### Tuning the density of states near the Fermi level of Ta2Nb2TeC2S (Pmm2) by strain along [010] under uniaxial stress

Here we look for the strain along [010] under uniaxial stress at which the density of states near the Fermi level of Ta2Nb2TeC2S (Pmm2) equals 0.314 states/eV per atom, within 0.006 states/eV per atom, based on revPBE calculations in VASP 6.6.1. Runs are available only at the following settings: 0, +1, +2 and +3 %.

The first run, at +2 %, gives 0.332 states/eV per atom. Too high so far. To find out which way to move, a second run is done at 0 %, with a result of 0.395 states/eV per atom.

The last two runs, joined by a straight line, give an estimate of about +2.6 %. The next run therefore goes to +3 %, the nearest available setting, giving 0.304 states/eV per atom. Between +2 % and +3 % there is no available setting, and neither of them comes within the tolerance of the target. The target, 0.314 states/eV per atom, still lies between their two results. The closer of the pair is +3 %, at 0.304 states/eV per atom, and a straight-line estimate places the target at about +2.6 %.